# Crystals that contain calcium: identification of a crystal with a target elastic constant C11

Target: an elastic constant C11 of 67 GPa, within 4 GPa. Candidates: 14 crystals that contain calcium. Method: LDA in CP2K, one candidate per run. Values of mean nearest-neighbour distance for each candidate, from earlier calculations, are listed below.

| candidate | mean nearest-neighbour distance (Å) |
|---|---|
| Ca4As2O (I4/mmm) | 2.5264 |
| Ca3AsI3 (Pm-3m) | 3.0390 |
| CaGe2 (R-3m) | 2.6823 |
| Ca2Si (antifluorite) | 3.0537 |
| Ca3SbCl3 (Pm-3m) | 2.9055 |
| CaCd3 (Cu3Au type) | 3.1816 |
| Ca3Al (Fm-3m) | 3.3718 |
| Ca6SnBiN2 (Fm-3m) | 2.5988 |
| Ca6PbBiN2 (Fm-3m) | 2.6016 |
| CaTe (rock salt) | 3.1149 |
| Ca3AsCl3 (Pm-3m) | 2.8143 |
| Ca2PBr (P-6m2) | 2.8326 |
| Rb2Ca2SbAs (P4mm) | 3.1473 |
| Ca3MgO4 (P4/mmm) | 2.2239 |

The selection uses a trend from earlier results for crystals that contain calcium: where the mean nearest-neighbour distance is larger, the elastic constant C11 is mostly lower. For Ca2Si, the first candidate, the calculated elastic constant C11 is 90 GPa. Since the value is above the target, CaCd3 is chosen next for its larger mean nearest-neighbour distance of 3.1816 Å. It yields 69 GPa. This is the required crystal. The search is complete after two runs.